For CdSe (wurtzite), the Poisson's ratio depends on share of Se replaced by Te. The aim is a value of 0.362, within 0.001. The calculations are done with PBEsol in VASP 6.6.1. The settings at which a calculation may be performed are restricted to 0, 25, 50, 75 and 100 %.

Start at 100 %. The result is 0.352.

The first value was too low. It came from a setting at the end of the range. Every other setting lies on the same side. We try 50 % and get 0.362.

This is within the tolerance. The search ends here.